At which strain along [010] under uniaxial stress does the mean nearest-neighbour distance of CoCu2SnS4 (Fmm2) reach 2.288 Å, within 0.001 Å? Calculations with MACE-MPA-0 in MACE should answer this. The choice is limited to -3, -2, -1 and 0 %. Settings in between can't be run.

Run one is at 0 % and yields 2.292 Å.
So far the result is too high. We know that stretching a crystal usually moves its atoms apart. That points to -2 %, which gives 2.285 Å.
The last two runs, joined by a straight line, point to about -1.1 %. So the next run is at -1 %, the nearest setting available, and it gives 2.288 Å.
Close enough to the target of 2.288 Å. The search ends after three runs.